Adjusting share of Ga replaced by Al to reach a target formation energy in ZnGa4CdO8 (C2/m)

This search looks for the share of Ga replaced by Al that brings the formation energy of ZnGa4CdO8 (C2/m) to -2.33 eV/atom within 0.04 eV/atom. All runs use PBE in VASP. The available settings are 0, 25, 50, 75 and 100 %, and runs at settings in between are not possible.

The first run, at 50 %, gives -1.97 eV/atom. As the value is above the target and the direction is not yet known, a run at 100 % follows. The result is -2.36 eV/atom. This lies within the tolerance, so the search ends here. For exactly -2.33 eV/atom, the interpolated setting is about 96.2 %.